For ZnSbAsO (P4/nmm), the pressure is sought at which the lattice parameter a equals 3.819 Å, with a tolerance of 0.005 Å. The values are obtained from calculations with PBEsol in VASP. For this purpose, computations are limited to the values 0, 3, 6 and 12 GPa.

The starting point is 0 GPa, which gives 3.876 Å. The result so far is too high. The relation that pressure usually shortens the lattice parameters determines the side on which the search continues, and the calculation at 6 GPa yields 3.818 Å. The value falls within the accepted tolerance, which brings the search to an end after two runs. An interpolation between the runs indicates that exactly 3.819 Å corresponds to about 5.90 GPa.